This work finds, by PET-OMat-S calculations with UPET, the share of Sn replaced by Pb for which the Young's modulus of CoSn2 (I4/mcm) equals 57.6 GPa to within 3.0 GPa. Runs are available at 25, 50, 75 and 100 % and at no intermediate values.

At 50 %, the initial calculation yields 94.7 GPa. This is too high, and one run does not indicate the direction, so a second run at 75 % follows. It gives 76.1 GPa.

Linear estimation from the last two points suggests about 100 %, so 100 % is run next, yielding 58.5 GPa. Since this matches the target of 57.6 GPa within the tolerance, no further runs are needed.